Among 10 crystals of space group R3m, one with a band gap of 0.638 eV, within 0.040 eV, was to be found. Candidates were calculated one at a time with GLLB-SC in GPAW 26.7.0. The calculations were done on structures that had previously been relaxed with r2SCAN.

The following table lists the mean atomic mass of each candidate, as already known:

| candidate | mean atomic mass (u) |
|---|---|
| MgPbTeSe | 109.52 |
| MgHgS2 | 72.25 |
| AlInAs2 | 72.91 |
| SrSbH | 70.13 |
| MgZn4Hg3S8 | 71.50 |
| GaAlAs2 | 61.64 |
| MgHgTe2 | 120.02 |
| RbBrO3 | 42.67 |
| MgHgSe2 | 95.71 |
| GaAlSb2 | 85.06 |

The candidates were chosen with the help of earlier results for crystals of space group R3m, in which a higher mean atomic mass mostly goes together with a smaller band gap. First, SrSbH was calculated, with a result of 1.149 eV. Too high a result was obtained, and the next candidate, AlInAs2, was picked for its higher mean atomic mass of 72.91 u. Its result is 1.298 eV. The result for AlInAs2 moved away from the target, against the rule of thumb, so the mean atomic mass is not all that counts. The search was continued. To bring the result down, GaAlSb2 was taken next, as its mean atomic mass of 85.06 u is higher. It gave 0.645 eV. After three runs, GaAlSb2 was found to meet the target, with 0.645 eV.